Which strain along [0001] under uniaxial stress puts the density of GaInSb2 (P3m1) at 5.80 g/cm³, within 0.01 g/cm³? Calculations with PBEsol in GPAW 26.7.0 settle it. Runs are only available at -4.5, -3, -1.5 and 0 %.

The first run, at 0 %, gives 5.67 g/cm³. Since stretching a crystal usually lowers its density and the value so far is too low, −3 % is the next setting to try. It gives 5.76 g/cm³. The last two runs, joined by a straight line, put the target near −4.3 %. The closest available, −4.5 %, gives 5.80 g/cm³. That meets the target of 5.80 g/cm³ within the tolerance, so no further runs are needed.